There are 12 crystals of three elements to choose from. We look for one with a band gap of 2.799 eV, within 0.200 eV. The band gap is calculated with HSE06@PBE in GPAW, one candidate at a time. The atomic positions and cells had already been relaxed with PBEsol.

The mean atomic mass is already known for each candidate. The table lists it.

\begin{tabular}{lr}
\hline
candidate & mean atomic mass (u) \\
\hline
NbPO5 (P4/nmm) & 29 \\
Zn2CdTe3 (P6\_3mc) & 104 \\
LuYO3 (P3m1) & 62 \\
ZnSn2O5 (Cmcm) & 48 \\
Al2GaN3 (P6\_3mc) & 28 \\
Si2Ge3Sn (Cc) & 65 \\
Ca3BiCl3 (Pm-3m) & 62 \\
CsAu3Se2 (P-3m1) & 147 \\
Ca4Sb2Se (P-6m2) & 69 \\
LiGaS2 (P-3m1) & 35 \\
ZrPtGe (half-Heusler) & 120 \\
AlGaS3 (R32) & 39 \\
\hline
\end{tabular}

For crystals of three elements, earlier results link two properties. A higher mean atomic mass mostly comes with a smaller band gap. We pick candidates with this in mind. We begin with ZrPtGe, which gives 1.443 eV. We are below the target. Next is Zn2CdTe3, with a lower mean atomic mass of 104 u. Its result is 1.731 eV. A straight line through the last two results puts the target at a mean atomic mass of about 45 u. Of the remaining candidates, ZnSn2O5 comes nearest, with 48 u. It gives 2.701 eV. This is the crystal we were looking for. The search stops here.